# Selecting from films with (100) faces that contain nitrogen by their band gaps

Calculations with PBE, carried out in VASP 6.6.1 for one candidate after another, are used to find which of 12 films with (100) faces that contain nitrogen has a band gap of 1.533 eV within 0.100 eV.

For every candidate the mean nearest-neighbour distance is already known from earlier calculations. The table below collects these values.

| candidate | crystal structure | film | mean nearest-neighbour distance (Å) |
|---|---|---|---|
| Al3PN2(100) | Imm2 | 8.4 Å | 1.9440 |
| Al2GaInN4(100) | I-4 | 11.5 Å | 1.8975 |
| YInN2(100) | P4/nmm | 6.9 Å | 2.2577 |
| HfTiN(100) | Pmn2_1 | 6.3 Å | 2.0398 |
| AlB2N3(100) | Imm2 | 8.2 Å | 1.5856 |
| ZnGeN2(100) | Pna2_1 | 5.5 Å | 1.8175 |
| GaIn2N3(100) | Cmc2_1 | 5.2 Å | 2.0276 |
| Cs2TeC2SN2(100) | – | 8 Å, Te at the surface | 1.8581 |
| Mg2SiSnN4(100) | I-4 | 7.1 Å | 1.8623 |
| TiMo3N2(100) | Imm2 | 4.2 Å | 2.0846 |
| ZnSiN2(100) | Pna2_1 | 10.6 Å | 1.7748 |
| Ti4CN(100) | Cmmm | 7.1 Å | 2.0661 |

For films with (100) faces that contain nitrogen, earlier results link a larger mean nearest-neighbour distance to a smaller band gap in most cases. The choice of the next candidate follows this rule.

Calculated first, GaIn2N3(100) has a band gap of 0.220 eV.

Since the value falls short of the target, the search moves to ZnGeN2(100), whose mean nearest-neighbour distance of 1.8175 Å is smaller. Its result is 1.471 eV.

The crystal sought is therefore this one, found within the tolerance of the target after two runs.